Search over share of Mg replaced by Cd for a target band gap of MgTe (R3m)

For MgTe (R3m), the share of Mg replaced by Cd is varied until the band gap comes to 1.491 eV, within 0.100 eV. The calculations use r2SCAN in the unnamed plane-wave code. The available settings are 0, 16.7, 66.7, 83.3 and 100 %, and runs at any other setting are not possible.

The search begins at 16.7 %, which gives 2.543 eV. Since one run cannot show the direction, and the value is above the target, the next run is at 83.3 %. It yields 1.439 eV. The target of 1.491 eV is reached at 83.3 %, with 1.439 eV, after two runs. An interpolation between the runs gives about 80.2 % for exactly 1.491 eV.